This search looks for the pressure that brings the density of NiSi2 (fluorite) to 5.15 g/cm³, within 0.01 g/cm³, using LDA in VASP. We can run at 0, 2, 4, 6 and 8 GPa, nothing in between.

The first run, at 0 GPa, gives 4.95 g/cm³. Current result too low, and pressure raises the density, so the search moves to 2 GPa. Result: 5.01 g/cm³.

A straight line through the last two runs reaches the target at about 6.7 GPa. The nearest available setting is 6 GPa, which gives 5.12 g/cm³. A linear estimate from the last two runs points to about 7.1 GPa. The closest available setting, 8 GPa, gives 5.17 g/cm³. No available setting gives 5.15 g/cm³ within the tolerance. Between the neighbours 6 GPa and 8 GPa it would be reached at about 7.2 GPa, judging by a straight line through their results. Closest run: 8 GPa, 5.17 g/cm³.

The runs, in the sequence they were carried out:

```
pressure (GPa)	density (g/cm³)
0	4.95
2	5.01
6	5.12
8	5.17
```